### Selection by band gap within a set of crystals that contain bromine

The question is which of 15 crystals that contain bromine has a band gap of 1.23 eV, within 0.10 eV. The band gap is calculated one candidate at a time with PBE in GPAW. Earlier calculations provide one formation energy per candidate. The table lists these values.

| candidate | formation energy (eV/atom) |
|---|---|
| K2ReBr3Cl3 (R3m) | −1.20 |
| KTlBr2 (P-3m1) | −1.37 |
| Rb2SnPbBr6 (P4/mmm) | −1.30 |
| Cs2Sn2I3Br3 (Pmmm) | −1.19 |
| LiAg3Br4 (C2/m) | −0.68 |
| Mg3Br4F2 (I4/mmm) | −2.08 |
| RbGeIBr2 (P4/mmm) | −1.08 |
| Hg2SbBr (P3m1) | −0.13 |
| CsLiBrCl (R3m) | −1.72 |
| K2NbBr3Cl3 (R3m) | −1.51 |
| ZnTl2Br4 (P2_1) | −0.99 |
| Rb3I2Br (P-3m1) | −1.70 |
| LiInBr2 (P4/mmm) | −0.99 |
| Rb2Pb2H5Br (P4/mmm) | −0.16 |
| RbSrIBr2 (P4/mmm) | −1.94 |

Earlier results indicate a rule for crystals that contain bromine. Those with a higher formation energy mostly show a smaller band gap. The search relies on this rule. Candidate one is CsLiBrCl. Its calculated band gap is 4.22 eV. The result exceeds the target. So we choose LiAg3Br4, whose formation energy is higher at −0.68 eV/atom. Its result is 1.23 eV. This matches the target of 1.23 eV within the tolerance. It is the crystal that was sought.